The task is to find which of 8 crystals of space group I4_1md has an elastic constant C33 of 252.9 GPa, within 10.0 GPa. The elastic constant C33 is calculated for one candidate at a time, with PET-OMat-S in UPET 0.3.1. Each candidate already has a calculated volume per atom. The values are as follows.

```
candidate  volume per atom (Å³)
MoSnO4                    12.28
ZrNbCN                    11.89
NbP                       16.15
NbAs                      17.87
TiNbCN                    10.63
HfNbCN                    11.68
LiAlGe                    20.74
MoP                       14.53
```

Among crystals of space group I4_1md, a larger volume per atom mostly goes with a lower elastic constant C33. Earlier results show this. The choice of candidate follows from it.

The search starts with HfNbCN. The result is 473.2 GPa. The result is too high. Next comes NbAs, with a larger volume per atom of 17.87 Å³. Its value is 213.0 GPa. A straight line through the last two results puts the target at a volume per atom of about 16.92 Å³. Of the remaining candidates, NbP comes nearest, at 16.15 Å³. It gives 249.5 GPa. That is the crystal looked for. No further candidates are needed.